Here I try to find, out of 10 crystals of space group P-42_1m, one whose volume per atom is 11.09 Å³ within 0.10 Å³. Each candidate is calculated separately with PBE in Quantum ESPRESSO. The table gives the known mean atomic mass of each candidate.

| candidate | mean atomic mass (u) |
|---|---|
| HfSiO4 | 45.1 |
| SnSiO4 | 35.1 |
| GeSnO4 | 42.6 |
| HfTiO4 | 48.4 |
| WO3 | 58.0 |
| WMoO4 | 57.3 |
| TaWO4 | 71.5 |
| SiGeO4 | 27.5 |
| CaHfTiPbO6 | 57.0 |
| Al2TeO6 | 30.8 |

In earlier results for crystals of space group P-42_1m, the volume per atom mostly rises with the mean atomic mass, so a higher mean atomic mass points to a larger volume per atom. I picked candidates on that basis.

SnSiO4 comes first, and its volume per atom is 10.19 Å³. Since the value is below the target, I choose GeSnO4, whose mean atomic mass is higher at 42.6 u. Its result is 11.14 Å³. So this crystal is the one I was looking for, found after two runs.